Among 15 crystals that contain selenium, we calculate the minimum direct gap of one candidate at a time with HSE06 in VASP, looking for one within 0.1 eV of 1.3 eV. The atomic positions and cell shapes come from an earlier relaxation with r2SCAN.

What we already know is the mean atomic mass of each crystal:

\begin{tabular}{lrr}
\hline
candidate & structure & mean atomic mass (u) \\
\hline
CaCu2SiSeS3 & Cm & 46 \\
GaSe & Pnnm & 74 \\
Pb4TeSe3 & Cmmm & 149 \\
In4TeSe2S & Fmm2 & 97 \\
MgZnSeS & R3m & 50 \\
ZnCd4Te4Se & R3m & 110 \\
Al3CuAs2Se2 & P-4m2 & 57 \\
GeSnSeS & R3m & 76 \\
TlSe & I4/mcm & 142 \\
Zn3PbTe2Se2 & Pm & 102 \\
MgCd2Se2S & P3m1 & 73 \\
MgZnSe2 & R3m & 62 \\
Mg4HfTiSe8 & P222\_1 & 68 \\
Ge2Sb2Se5 & Cm & 87 \\
Zn7Se3S4 & R3m & 59 \\
\hline
\end{tabular}

Among crystals that contain selenium, a higher mean atomic mass has mostly gone together with a smaller minimum direct gap in earlier results. That helps decide which candidate to try.

First up is GaSe, and its minimum direct gap is 2.3 eV. The value lies above the target. A crystal with a higher mean atomic mass should help, so ZnCd4Te4Se (110 u) is next, giving 1.3 eV. With this result, the search is over: this is the crystal we wanted, found after two runs.